The strain along [0001] under uniaxial stress at which the density of MoS2 (R3m) reaches 5.29 g/cm³, within 0.01 g/cm³, was determined from LDA calculations performed with CP2K 2026.2. Only the settings -1, 0, +1 and +2 % could be sampled in the calculations.

A first run at 0 % gave 5.26 g/cm³. The value obtained so far was too low. Since stretching a crystal usually lowers its density, the search moved to -1 %, which gave 5.31 g/cm³. The target of 5.29 g/cm³ falls between the results obtained with -1 % and 0 %, which are neighbouring settings, yet neither result lies within the tolerance. The nearer value, 5.31 g/cm³, corresponds to -1 %. An estimate of approximately -0.6 % is obtained by linear interpolation.